Finding a target ionisation energy among films that contain mercury

Goal: an ionisation energy of 6.14 eV, within 0.08 eV. Candidates: 12 films that contain mercury. Method: HSE06 in VASP, one candidate per run. Before these calculations, the structures had been relaxed with PBEsol.

The table lists the band gap for each candidate. These values come from earlier calculations.

| candidate | crystal structure | film | band gap (eV) |
|---|---|---|---|
| Zn3CdHgS5(11-20) | R3m | 5.9 Å | 2.8 |
| Cd2HgSeS2(11-20) | P3m1 | 4.2 Å | 2.7 |
| Mg5Zn3Hg2O10(001) | – | 11 Å, Hg at the surface | 0.8 |
| KHgSb(11-20) | P6_3/mmc | 9.6 Å | 1.4 |
| Hg3Te2Se(11-20) | P3m1 | 9.1 Å | 1.2 |
| HgCdTe2(11-20) | P3m1 | 9.2 Å | 1.9 |
| Cd2Hg3Te4Se(100) | Imm2 | 9.1 Å | 1.6 |
| ZnHg2Te2S(010) | Imm2 | 8.8 Å | 1.3 |
| Hg5TeSe4(100) | I-4m2 | 8.8 Å | 1.2 |
| CdHgTeS(11-20) | R3m | 6.6 Å | 1.8 |
| HgS(11-20) | wurtzite | 4.2 Å | 2.4 |
| Zn3Hg3Te2Se4(100) | – | 11 Å, Te at the surface | 1.2 |

In films that contain mercury, band gap and ionisation energy mostly rise together: a larger band gap goes with a higher ionisation energy. Earlier results show this, and we use it here. First candidate: Zn3Hg3Te2Se4(100). Result: 5.30 eV. Since the result is too low, we choose a crystal with a larger band gap. This is HgCdTe2(11-20), at 1.9 eV. Its result is 5.67 eV. A straight line through the last two results reaches the target at a band gap near 2.8 eV. The closest candidate still left is Zn3CdHgS5(11-20) (2.8 eV), which gives 6.53 eV. A straight line through the last two results puts the target at a band gap of about 2.4 eV. Of the remaining candidates, HgS(11-20) comes nearest (2.4 eV). It gives 6.18 eV. So this is the crystal we were looking for.